**Ga6In6TeSe9S2 (P31m): setting the mean nearest-neighbour distance by means of biaxial strain in the (0001) plane**

The biaxial strain in the (0001) plane is varied until the mean nearest-neighbour distance of Ga6In6TeSe9S2 (P31m) equals 2.5414 Å to within 0.0020 Å. Each run is a calculation with PET-MAD-S 1.6+D3(BJ) in UPET. The set of admissible settings is restricted to 0, +1.2, +2.4 and +3.6 %.

At +3.6 %, the starting point, the calculation returns 2.5772 Å. The present value is too high. As stretching a crystal usually moves its atoms apart, the appropriate next setting is +1.2 %. The calculation at this setting gives 2.5533 Å. On a linear estimate from the last two runs, the target lies near 0.0 %. The closest setting available is 0 %, and the result there is 2.5417 Å. The result matches the target within the tolerance, and the workflow stops after three runs.